The question here is at which strain along [0001] under uniaxial stress the volume per atom of ZrN (NiAs type) reaches 12.218 Å³, within 0.006 Å³. We answer it with PET-OMat-S calculations in UPET 0.3.1. The available settings are -0.5, 0, +0.5 and +1 %, and no others can be run.

Starting at 0 %, we get 12.152 Å³. Given that stretching a crystal usually gives it more volume, and with the last value too low, the search moves on to +0.5 %. That run gives 12.180 Å³. From a straight line through the last two points, the target should be at roughly +1.18 %. At +1 %, the nearest setting, we get 12.217 Å³. With that, the result is inside the tolerance and no further runs are needed.